# AsP (single layer): biaxial strain in its plane required for a target mean nearest-neighbour distance

Question: at which biaxial strain in its plane does the mean nearest-neighbour distance of AsP (single layer) reach 2.2898 Å, within 0.0010 Å? Answered by calculations with PBEsol in VASP. Settings that can be run are limited to -1.5, -0.75, 0, +0.75 and +1.5 %.

Run 1, at 0 %, gives 2.2944 Å. Current value: too high. Since stretching a crystal usually moves its atoms apart, the next setting is −0.75 %. Result: 2.2894 Å. That meets the target 2.2898 Å within tolerance. Search stopped after two runs. By interpolation between the runs, the exact value 2.2898 Å corresponds to about −0.690 %.